Crystals of three elements: selection by volume per atom

The task is to find which of 13 crystals of three elements has a volume per atom of 18.9 Å³, within 0.8 Å³. Single-candidate runs with PBE in VASP 6.6.1 are used.

For all candidates the mean atomic mass is available in advance, as listed below.

| candidate | structure | mean atomic mass (u) |
|---|---|---|
| Au2S2O | Immm | 94.81 |
| Au3SbS3 | Pm-3m | 115.55 |
| Sr4SbO3 | Pm-3m | 65.03 |
| Li5SbO | P4/mmm | 24.64 |
| ZrNb2C3 | P6/mmm | 52.18 |
| ScPt3B | Pm-3m | 128.20 |
| ZnBe2O3 | P-62m | 21.90 |
| MgZrH4 | P4/mmm | 19.93 |
| RbTl2N | Amm2 | 127.06 |
| BaCd3Se4 | Cmmm | 98.81 |
| GaBAs2 | R3m | 57.59 |
| Sn2PbO3 | P2_1/m | 82.10 |
| ScSbSe3 | cubic perovskite | 80.73 |

Among crystals of three elements, a higher mean atomic mass mostly goes with a larger volume per atom, according to earlier results. The choice of the next candidate follows this trend.

The first candidate is BaCd3Se4. Its volume per atom comes out as 33.4 Å³. This is too high, so a crystal with a lower mean atomic mass is next: Li5SbO, with a mean atomic mass of 24.64 u. It gives 17.1 Å³. Below target, so the next choice is ZrNb2C3, with a higher mean atomic mass of 52.18 u. It yields 13.1 Å³. For ZrNb2C3 the value departs from the target despite its mean atomic mass. Factors other than mean atomic mass play a role, and the search goes on. Since the result falls short of the target, the search turns to ScSbSe3, whose mean atomic mass is higher, at 80.73 u. Its result is 27.0 Å³. A straight line through the last two results puts the target at a mean atomic mass of about 64.09 u. Of the remaining candidates, Sr4SbO3 comes nearest (65.03 u). It gives 24.1 Å³. Since the result exceeds the target, the search turns to GaBAs2, whose mean atomic mass is lower, at 57.59 u. Its result is 18.7 Å³. This meets the target within the tolerance, and the search among the crystals ends here.